## Target Young's modulus within a set of crystals that contain indium

Goal: find which of 12 crystals that contain indium has a Young's modulus of 69.0 GPa, within 5.0 GPa. Candidates are calculated one at a time with PBE in VASP 6.6.1. Known formation energy of the candidates, from earlier calculations:

| candidate | structure | formation energy (eV/atom) |
|---|---|---|
| Sc2AlInN4 | Cm | -1.075 |
| YInAg | I4mm | -0.294 |
| Al2In3Sb3As2 | Imm2 | -0.178 |
| Al3Ga2InP6 | Cm | -0.486 |
| GaInS3 | R32 | -0.482 |
| YAlIn2N4 | Cm | -0.587 |
| AlGa2InSb4 | Cm | -0.140 |
| Al2InAsP2 | Cm | -0.444 |
| AlInB2N4 | Pm | -0.556 |
| AlInAs2 | R3m | -0.338 |
| In2Pt | antifluorite | -0.473 |
| InCuAgPd | P3m1 | -0.004 |

In earlier results for crystals that contain indium, the Young's modulus is mostly lower where the formation energy is higher. This is used to pick candidates.

Run 1, In2Pt: 75.2 GPa. The result is above the target, so the next candidate has a higher formation energy. Al2InAsP2, at -0.444 eV/atom, gives 98.7 GPa. With Al2InAsP2, the value moved away from the target despite the guide, so formation energy does not account for everything. Further candidates follow. Since the value is too high, we pick YInAg, whose formation energy is higher at -0.294 eV/atom. The result is 69.1 GPa. This crystal is therefore the one looked for. Search complete after three runs.